This page records a search for the biaxial strain in the (0001) plane that gives NaScO2 (R-3m) a volume per atom of 11.947 Å³, within 0.040 Å³. All runs were made with r2SCAN in GPAW 26.7.0. Runs may be carried out at -1, 0, +1 and +2 %, and at no other settings.

The first run is made at 0 %, and 11.685 Å³ is obtained. Because stretching a crystal usually gives it more volume, a value that is too low indicates on which side the next setting should lie. The setting +1 % was taken and yielded 11.865 Å³. The last step went the right way but not far enough, so +2 % is tried next. It gives 12.046 Å³. Since no setting lies between +1 % and +2 %, and neither of their results is within the tolerance of the target, the search stops here. The target of 11.947 Å³ is bracketed by the two results. The closest result is 11.865 Å³, at +1 %, and a straight-line estimate gives about +1.5 % for 11.947 Å³.